The aim is to find, among 10 crystals of two elements, one with a net spin moment per atom of 1.82 μB, within 0.10 μB. We calculate the net spin moment per atom for one candidate at a time with PBEsol in PySCF. Before these calculations, all structures had been relaxed with PBE.

The table below lists the density of states near the Fermi level of each candidate, as found in earlier calculations.

| candidate | structure | DOS within 0.2 eV of the Fermi level (states/eV per atom) |
|---|---|---|
| ErY | WC type | 1.62 |
| NdS | rock salt | 1.59 |
| SmCd | CsCl type | 4.67 |
| MnSi | P2_13 | 0.62 |
| CoRh | P4/mmm | 1.23 |
| PrHg2 | P6/mmm | 3.44 |
| CoRh | CsCl type | 1.39 |
| TiCo | CsCl type | 1.41 |
| DyEr | WC type | 5.22 |
| Ni3Ag | Fm-3m | 1.59 |

The choice is guided by earlier results for crystals of two elements, where the net spin moment per atom is mostly larger when the density of states near the Fermi level is higher. First up is ErY. Its net spin moment per atom comes out at 1.94 μB. That is too high, so next comes a crystal with a lower density of states near the Fermi level: TiCo, at 1.41 states/eV per atom. It gives 0.00 μB. That is too low, so next comes a crystal with a higher density of states near the Fermi level: NdS, at 1.59 states/eV per atom. It gives 1.80 μB. That fits, so the search stops with this crystal.